**Finding the strain along [1-100] under uniaxial stress that gives Ru (hcp) a target Fermi velocity**

To find the strain along [1-100] under uniaxial stress at which Ru (hcp) has a Fermi velocity of 6.056 ×10⁵ m/s (within 0.008 ×10⁵ m/s), I ran a series of optB88-vdW calculations in VASP. The available settings are limited to 0, +1.2, +2.4 and +3.6 %, so the answer has to be taken from among these.

At +2.4 %, the calculation gives 6.124 ×10⁵ m/s. That is too high, and a single run does not show which way to go, so the next run was at +1.2 %. It gave 6.179 ×10⁵ m/s. Linearly, the target would be reached at about +3.9 %. The nearest setting available is +3.6 %, and it yields 6.060 ×10⁵ m/s. That is close enough to the target of 6.056 ×10⁵ m/s, and the search concludes after three runs.